# A search among crystals of four elements for a chosen effective hole mass

This search aimed to find, among 9 crystals of four elements, one whose effective hole mass came within 0.05 mₑ of 0.60 mₑ. Each candidate was calculated in turn with BLYP using VASP. Relaxation of the crystal structures had been carried out beforehand with PBEsol. The table below lists the minimum direct gap of the candidates, as obtained in earlier calculations.

```
candidate            minimum direct gap (eV)
AlInCdO4 (R3m)                           1.3
NaLiIn2Se4 (C222_1)                      1.5
YZnGaO4 (R3m)                            2.7
Zn2Al3InO8 (R-3m)                        3.2
Sr2TiGeO6 (P-3m1)                        2.4
LiGaSeS (Pmn2_1)                         0.8
ScZn2Al3O8 (R-3m)                        3.9
Si3Ge3SnC (Cm)                           0.4
ScBAsP (R3m)                             0.9
```

Among crystals of four elements, earlier results had shown that a larger minimum direct gap was mostly accompanied by a larger effective hole mass. I used this to choose the next candidate.

For the first candidate, ScZn2Al3O8, the calculation gave an effective hole mass of 1.37 mₑ.

This was too high, so a crystal with a smaller minimum direct gap was tried next: YZnGaO4, with a minimum direct gap of 2.7 eV. It gave 1.71 mₑ.

The calculation for YZnGaO4 did not follow the rule of thumb and led away from the target, so the minimum direct gap was not the only factor. Further candidates were then tried. As the result lay above the target, ScBAsP was taken next for its smaller minimum direct gap of 0.9 eV, and it gave 0.56 mₑ.

It was thus the crystal the search had aimed at, and no further candidates were examined.